Here the task is to find which thickness of a film with (111) faces gives K2PdCl6 (Fm-3m) a band gap of 1.19 eV, within 0.01 eV, and PBE calculations in CP2K do the work. Keep in mind, though, that runs are possible at 5.7, 11.5, 17.2 and 23 Å and nowhere in between.

We start at 11.5 Å, which gives 1.29 eV. Too high, but one run alone doesn't show the direction, so we try 23 Å next and get 1.19 eV. That is close enough, and with two runs made the search is finished.